This experiment determines, with HSE06@PBE in GPAW, the number of layers at which MoTe2 (P6_3/mmc) has a band gap within 0.01 eV of 1.51 eV. Structural relaxation preceded these calculations and was done with r2SCAN+rVV10. Only the settings 1, 2, 3 and 4 layers are available for the calculations.

First setting: 3 layers. Result: 1.29 eV.
This is too low. As the direction is not yet known, a second run is made at 1 layer, giving 1.51 eV.
That lies within the tolerance, and no further runs are needed.